**A wanted elastic constant C44 sought among crystals that contain zinc**

The search concerns 15 crystals that contain zinc, of which one with an elastic constant C44 of 35 GPa (within 3 GPa) is wanted. Each elastic constant C44 is calculated separately with PBE in CP2K. The volume per atom of each candidate is known from earlier calculations and is listed below.

```
candidate           volume per atom (Å³)
RbScZnN2 (P-4m2)                  19.513
HfZnO3 (R3c)                      11.786
ZnO (P4_2/mnm)                    13.055
ZnSe (zinc blende)                23.794
ZnHgS2 (P3m1)                     23.515
CdZnS2 (P3m1)                     23.282
HfZn2GeO6 (R3)                    10.860
ZnPt3 (Cu3Au type)                15.211
NbZn3 (Cu3Au type)                15.385
ZrZn2Al (P4/mmm)                  16.893
ZnTeO4 (F-43m)                    27.874
ZnS (rock salt)                   16.747
ZnHgSiTe4 (I-4)                   33.789
CaZnAsI (R3m)                     31.106
Zn2SeS (P-4m2)                    21.968
```

Among crystals that contain zinc, a lower elastic constant C44 is mostly seen where the volume per atom is larger, according to earlier results. This guides the selection. An elastic constant C44 of 19 GPa is obtained for the first candidate, ZnHgS2. The value lies below the target. The next candidate, RbScZnN2, has a smaller volume per atom (19.513 Å³) and yields 1 GPa. The result for RbScZnN2 moved away from the target, against the rule of thumb, so the volume per atom is not all that counts. The search is continued. As the value is too low, ZnO is calculated next, its volume per atom being smaller at 13.055 Å³. The result is 33 GPa. The crystal sought is thus found after three runs.